# Finding the strain along [0001] under uniaxial stress that gives Ga7P3N4 (R3m) a set density

Target: a density of 5.072 g/cm³ for Ga7P3N4 (R3m), within 0.004 g/cm³. Calculations with PBEsol in VASP 6.6.1 search over strain along [0001] under uniaxial stress. The search is limited to runs at 0, +1, +2 and +3 %.

A first calculation at 0 % yields 5.099 g/cm³.

So far the result is too high, and stretching a crystal usually lowers its density. The search therefore moves to +1 %: 5.073 g/cm³.

That is close enough to 5.072 g/cm³, within tolerance, so no further run is made.